Here is a search problem. Which of these 13 crystals of three elements has a bulk modulus of 63 GPa to within 5 GPa? We answer it with GPAW at the r2SCAN level, one candidate after another.

For each candidate, the formation energy is known from earlier calculations and is shown in the table.

| candidate | formation energy (eV/atom) |
|---|---|
| CsSnBr3 (cubic perovskite) | -1.48 |
| Al4As3P (P-4m2) | -0.66 |
| Pt2SeS (P4/mmm) | -0.04 |
| CsLiS (P6_3/mmc) | -1.33 |
| Si2GeSn (P-4m2) | 0.12 |
| Al3As2P (I-4m2) | -0.67 |
| ZnCd3Te4 (P-43m) | -0.56 |
| In4AsP3 (Pm) | -0.38 |
| Cs2IBr (P4/mmm) | -2.00 |
| LiInSn (half-Heusler) | -0.30 |
| Li2InAg (F-43m) | -0.32 |
| VMoSi4 (Cmme) | -0.42 |
| Zn3HgSe4 (P3m1) | -0.68 |

Among crystals of three elements, a higher formation energy has mostly gone with a higher bulk modulus in earlier results, which tells us where to look.

As a first try we take Al3As2P. The calculated bulk modulus is 82 GPa. Too high a result points to a lower formation energy, and Zn3HgSe4, at -0.68 eV/atom, is calculated next, yielding 60 GPa. So Zn3HgSe4 is our answer, with 60 GPa. We reached it in two runs.